This search looks for the biaxial strain in the plane normal to [001] at which the band gap of Na2S (antifluorite) equals 2.24 eV, to within 0.01 eV. All runs are done with PBE in the unnamed code. The available settings are -2.5, -2, -1.5, -1, -0.5, 0, +0.5, +1, +1.5, +2, +2.5 and +3 %, and no others can be run.

The first run, at 0 %, gives 2.45 eV. The result is too high, but a single run does not show the direction. The next run, at +3 %, gives 2.25 eV. That lies within the tolerance around the target of 2.24 eV. The search stops here.